Among 11 crystals that contain silver, a crystal with a c-axis phonon-limited resistivity at 300 K of 22.49 μΩ cm is sought, within a tolerance of 2.00 μΩ cm. Each candidate is calculated in turn, with r2SCAN in the unnamed plane-wave code. Earlier calculations provide the Drude plasma energy for every candidate, as given in the following table.

| candidate | structure | Drude plasma energy (eV) |
|---|---|---|
| Y3Zn2Ag | P4/mmm | 3.687 |
| In4NiAg | P4/mmm | 6.967 |
| AgAu3 | I4/mmm | 8.318 |
| Zr2Ag | I4/mmm | 3.878 |
| LiAg | WC type | 7.747 |
| AgPt3 | I4/mmm | 5.211 |
| CuAg2 | I4/mmm | 8.850 |
| CuAgSn | R-3m | 6.407 |
| CuAg | WC type | 8.765 |
| InAg2Au | P-6m2 | 7.227 |
| TiAg | P-3m1 | 2.507 |

Earlier results for crystals that contain silver show that those with a higher Drude plasma energy mostly have a lower c-axis phonon-limited resistivity at 300 K. This trend guides the choice of candidates here.

Starting with LiAg, the result was 7.83 μΩ cm. As the value is too low, the search moved to a lower Drude plasma energy, choosing CuAgSn (6.407 eV). The calculation gave 23.34 μΩ cm. The result matches the target of 22.49 μΩ cm, so this is the crystal that was looked for. The search took two runs.